# Screening crystals that contain tantalum for a target mean nearest-neighbour distance

Here we search among crystals. There are 9 crystals that contain tantalum to choose from. We want a mean nearest-neighbour distance of 1.920 Å (within 0.020 Å). Each calculation uses VASP with PBE and covers one candidate.

The table below lists the mean atomic mass of each candidate. These values are already known.

| candidate | mean atomic mass (u) |
|---|---|
| TaAlO4 (P-4m2) | 45 |
| TaZnO3 (cubic perovskite) | 59 |
| ZrHf2TaO8 (C222) | 63 |
| TaVO4 (R-3m) | 49 |
| Hf2TaC2N (P-3m1) | 96 |
| Ta2RuRe (Heusler) | 162 |
| TiTa2CN2 (Cm) | 75 |
| TaV (Cmme) | 116 |
| TaWCN (Cm) | 98 |

We can use a trend seen in crystals that contain tantalum. Those with a higher mean atomic mass mostly have a larger mean nearest-neighbour distance.

1. We begin with TaVO4. Its calculated mean nearest-neighbour distance is 2.079 Å.
2. Above the target, so the next candidate should have a lower mean atomic mass. TaAlO4, at 45 u, gives 1.919 Å.

This crystal is the one we were looking for.